Target: a degree of spin polarisation near the Fermi level of 82.6 %, within 3.0 %, among 10 crystals that contain scandium. Method: PBEsol in GPAW 26.7.0, one candidate per run. The geometries come from a prior relaxation with PBE, a method other than the one used for the properties.

The table gives the known mean atomic mass of all candidates.

| candidate | structure | mean atomic mass (u) |
|---|---|---|
| RbScCuN2 | P-4m2 | 44.40 |
| ScFe5 | P6/mmm | 54.03 |
| ScTi2AlO6 | P4/mmm | 26.37 |
| Sc3V3Tl2C2 | P-4m2 | 72.05 |
| RbScFeN2 | P-4m2 | 42.86 |
| YScTi2O6 | P3m1 | 32.56 |
| ScNi5 | P6/mmm | 56.40 |
| ScFe2RuO6 | R3 | 35.37 |
| ScCo2 | cubic Laves | 54.27 |
| ScRuBi2O6 | R3 | 66.00 |

A guide for the search comes from earlier results for crystals that contain scandium. Within this group, a higher mean atomic mass mostly goes with a lower degree of spin polarisation near the Fermi level.

ScTi2AlO6 is calculated first, and its degree of spin polarisation near the Fermi level is 100.0 %. Since the value is too high, the next crystal should have a higher mean atomic mass. The choice is ScFe2RuO6, at 35.37 u, and it yields 81.0 %. That is within the tolerance, so this is the crystal the search was meant to find.